### Selecting from crystals of space group Fmm2 on the basis of lattice parameter a

From a pool of 9 crystals of space group Fmm2, one candidate at a time is calculated with Stillinger-Weber in LAMMPS, with the goal of finding a lattice parameter a of 8.074 Å to within 0.010 Å.

The table below lists the previously known mean atomic mass of each candidate.

```
candidate,mean atomic mass (u)
Zn2Cd2SeS3,66.3
Zn4Cd4TeSeS6,69.4
Zn3CdTe2Se2,90.2
Zn2Cd2TeSeS2,78.3
Zn3CdSe2S2,66.3
Zn2Cd2Te3Se,102.2
Zn2Cd2TeSe3,90.0
Zn2Cd2Se3S,78.1
ZnCd3Se2S2,78.1
```

For crystals of space group Fmm2, earlier data suggest that the lattice parameter a is mostly larger where the mean atomic mass is higher, which is used to direct the search. Zn2Cd2Se3S is calculated first and gives 8.211 Å. The result is above the target, so Zn4Cd4TeSeS6, with a lower mean atomic mass of 69.4 u, is calculated next and gives 8.118 Å. Since the result lies above the target, the next candidate should have a lower mean atomic mass. The choice is Zn2Cd2SeS3 (66.3 u), giving 8.069 Å. The result agrees with 8.074 Å within the tolerance, so this crystal is the one sought.